Sheets that contain sulfur: identification of a crystal with a specified ionisation energy

Which of 11 sheets that contain sulfur has an ionisation energy of 6.572 eV within 0.050 eV? To answer this, the ionisation energy was calculated candidate by candidate using SCAN in VASP. The calculations used crystal structures that had been relaxed with PBE+D3(BJ). The band gap of each candidate, taken from earlier calculations, is listed below.

```
candidate            form  band gap (eV)
ZrS2             5 layers            1.1
Sb2S3            2 layers            1.2
Bi2Sb2Te3S3      2 layers            0.5
WS3              3 layers            1.2
ZrHf2S6      single layer            1.5
Sb6Te8S          2 layers            0.5
HfS2             4 layers            1.3
SnS2         single layer            1.9
PtS2             4 layers            0.6
MoS2         single layer            1.9
WMoS4        single layer            1.9
```

For sheets that contain sulfur, earlier results indicate that the ionisation energy tends to be higher when the band gap is larger. This was used to select the next candidate.

1. For PtS2, the first candidate, the calculated ionisation energy is 5.487 eV.
2. To raise the result, a candidate with a larger band gap was selected: ZrHf2S6, with 1.5 eV. It gives 6.691 eV.
3. From a straight line through the previous two results, the target corresponds to a band gap of about 1.4 eV. HfS2, at 1.3 eV, is nearest among those left. Its result is 6.604 eV.

This crystal meets the criterion, and the search stops here.